# Finding a target Debye temperature among crystals that contain lithium

Which of 12 crystals that contain lithium has a Debye temperature of 312.18 K, within 20.00 K? To find out, the Debye temperature is calculated for one candidate at a time with PBEsol in VASP.

The volume per atom of every candidate is already known from earlier calculations, as the following table shows.

```
candidate     structure  volume per atom (Å³)
LiInO2         I4_1/amd                  10.9
LiBiH6              R-3                   9.8
Na3Li3Br2Cl4       C2/m                  20.5
CsLiTaNbO6          R3m                  13.4
Li6H5F             C2/m                   7.9
Li2AlGaO4          C2/m                   8.5
Li2S           P6_3/mmc                  15.3
Li2ScInO4         I-4m2                  10.5
Li4SnO4            Cmcm                  10.5
Li2CuAs        P6_3/mmc                  14.6
Li3TaS4           P-43m                  27.3
LiAu3O2            R-3m                  15.8
```

In earlier results for crystals that contain lithium, a larger volume per atom has mostly been accompanied by a lower Debye temperature. We use this trend to decide which of the candidates to examine. Taking Li2AlGaO4 first, we obtain 752.77 K. Being above the target, the result points toward a larger volume per atom, so we calculate Na3Li3Br2Cl4 (20.5 Å³) and find 300.03 K. With that, the search is over, since this crystal matches the target within the tolerance after two runs.